For Nb2WMo2 (R-3m), the question was which biaxial strain in the (0001) plane would bring the mean nearest-neighbour distance to 2.7261 Å, within 0.0020 Å. Runs with PBEsol in VASP were made to settle it. Calculations were limited to the settings -3, -2, -1 and 0 %.

The first run, at 0 %, gave 2.7351 Å. At this stage the value was too high. It is known that stretching a crystal usually moves its atoms apart. The search therefore continued with -1 %, and the result was 2.7261 Å. This was within the tolerance of the target, and the search ended after two runs.